**Screening crystals that contain lanthanum by formation energy**

We searched 10 crystals that contain lanthanum for one with a formation energy of −2.9589 eV/atom, within 0.1000 eV/atom, computing the formation energy of each candidate in turn with rSCAN in GPAW.

Earlier calculations provide the mean nearest-neighbour distance for the candidates, as summarised in the table.

| candidate | mean nearest-neighbour distance (Å) |
|---|---|
| LaMg (CsCl type) | 3.4483 |
| KLaHfTiO6 (F-43m) | 2.1356 |
| LaYBe3As4 (P-6m2) | 2.3605 |
| LaMg3 (Fm-3m) | 3.2491 |
| LaTaO4 (P-4m2) | 2.1587 |
| LaAl6 (Pm-3m) | 2.6797 |
| LaYGa2O6 (R32) | 2.0444 |
| LaGaO3 (cubic perovskite) | 2.1100 |
| LaScNb2O8 (I-4) | 1.9413 |
| LaGa6 (Pm-3m) | 2.5600 |

In earlier results for crystals that contain lanthanum, the formation energy was mostly higher where the mean nearest-neighbour distance was larger. The search uses this as a guide. A first calculation for LaAl6 yields a formation energy of 0.4454 eV/atom. Too high, so a smaller mean nearest-neighbour distance was needed next. LaScNb2O8, with a mean nearest-neighbour distance of 1.9413 Å, yields −3.3656 eV/atom. A linear estimate from the last two results points to a mean nearest-neighbour distance of about 2.0201 Å. Among those left, LaYGa2O6 (2.0444 Å) is closest, with a result of −2.9519 eV/atom. That is close enough to the target, −2.9589 eV/atom, and the search ends with this crystal after three runs.